Aim: find the pressure at which the longitudinal speed of sound of ZnSe (zinc blende) reaches 4.46 km/s, within 0.01 km/s. Calculations with PBEsol in Quantum ESPRESSO 7.5 answer this. Calculations can be done at 0, 1, 2 and 3 GPa and at no other setting.

The search starts at 0 GPa. The result is 4.40 km/s. The first run used a setting at one end of the range. Its value was too low. Only settings on one side remain. The next run uses 1 GPa. It gives 4.46 km/s. The target 4.46 km/s is met within the tolerance. The search ends here.